Task: find the biaxial strain in the (100) plane that brings the Fermi velocity of Al2CoNi (P4/mmm) to 3.70 ×10⁵ m/s (tolerance 0.01 ×10⁵ m/s). Method: PBEsol, program: VASP. Only the following settings are available for calculation: -1.2, 0, +1.2 and +2.4 %.

The first run, at 0 %, gives 3.82 ×10⁵ m/s.

Too high, direction unknown. Second run at -1.2 %: 3.70 ×10⁵ m/s. The result lies within the tolerance, and the search stops here, after two runs.